Matching a desired electron affinity across films with (010) faces that contain oxygen

To find which of 15 films with (010) faces that contain oxygen reaches an electron affinity of 5.382 eV within 0.100 eV, the candidates are calculated one after another with Quantum ESPRESSO at the PBE level.

Earlier calculations provide the mean nearest-neighbour distance for every candidate, as summarised below.

| candidate | crystal structure | film | mean nearest-neighbour distance (Å) |
|---|---|---|---|
| HfO2(010) | Pca2_1 | 10.1 Å | 2.0568 |
| SiCO4(010) | Cc | 11.7 Å | 1.3925 |
| Na2PtO2(010) | Immm | 9.3 Å | 2.1499 |
| NbVO5(010) | Cm | 3.7 Å | 1.7436 |
| Y2O3(010) | Pbcn | 5.8 Å | 2.1776 |
| TiO2(010) | Pbca | 4.6 Å | 1.8293 |
| Zr2HfTiO8(010) | Cmmm | 6.8 Å | 1.9628 |
| Ba2TaBiO6(010) | C2/m | 12.2 Å | 2.1403 |
| MgTiCu2O4(010) | C2/m | 6.1 Å | 1.8678 |
| Na2ZnGeO4(010) | C2/m | 7.6 Å | 1.9941 |
| Cs2CuAgO2(010) | C2/m | 8.9 Å | 2.2272 |
| ZnWO4(010) | P2/c | 17.5 Å | 1.8822 |
| TeO2(010) | P2_12_12_1 | 7.7 Å | 1.8897 |
| GePbO4(010) | – | 10 Å, O at the surface | 1.9817 |
| Y2ScNbO7(010) | Cm | 14.4 Å | 1.9652 |

Earlier results for films with (010) faces that contain oxygen show that those with a larger mean nearest-neighbour distance mostly have a smaller electron affinity, and this trend guided the choice of candidates.

The first candidate is Cs2CuAgO2(010), whose electron affinity comes out as 1.771 eV. The value lies below the target, which points to a candidate whose mean nearest-neighbour distance is smaller. For NbVO5(010), with 1.7436 Å, the result is 4.607 eV. Because the last value is too low, SiCO4(010) is chosen next for its smaller mean nearest-neighbour distance of 1.3925 Å, yielding 5.319 eV. As this result meets the target within the tolerance, this crystal is the one being looked for, and the search was complete after three runs.